This part records a search among 12 crystals of space group Pmm2 for a mean nearest-neighbour distance of 2.68 Å, within 0.02 Å. Each candidate was calculated on its own with r2SCAN in VASP 6.6.1. I already had the mean atomic mass of each candidate. The list follows.

```
candidate    mean atomic mass (u)
Al3InSb2AsP                    68
Ti6TaNbSi8                     49
Cs2TaNbO6                      64
CoNiCuPd                       72
Ag3Bi                         133
Ni3Cu3Si2                      53
CaPbPBr                        90
CuAuPdSn                      121
NiPdSiGe                       66
NiRuWMo                       110
TiNiCu6                        61
Ti2NbMoSi4                     50
```

The choice of candidates follows earlier results for crystals of space group Pmm2: there, those whose mean atomic mass is higher mostly have a mean nearest-neighbour distance that is larger as well.

The first candidate was Cs2TaNbO6. Its mean nearest-neighbour distance came out as 2.11 Å. That is too low, so I moved to a crystal with a higher mean atomic mass: Ag3Bi, at 133 u. It gave 2.94 Å. The last two results place the target at a mean atomic mass of about 111 u on a straight line. Nearest among the remaining crystals is NiRuWMo (110 u), which gave 2.65 Å. A straight line through the last two results puts the target at a mean atomic mass of about 112 u. Of the candidates left, CuAuPdSn comes nearest with 121 u, and it gave 2.75 Å. The search ended with no crystal found. From the rule I followed and the values collected so far, I expected the mean atomic mass of the wanted crystal to fall between 110 u and 121 u. No candidate left untried has a mean atomic mass in that interval. Of the crystals I did compute, NiRuWMo came closest, with 2.65 Å.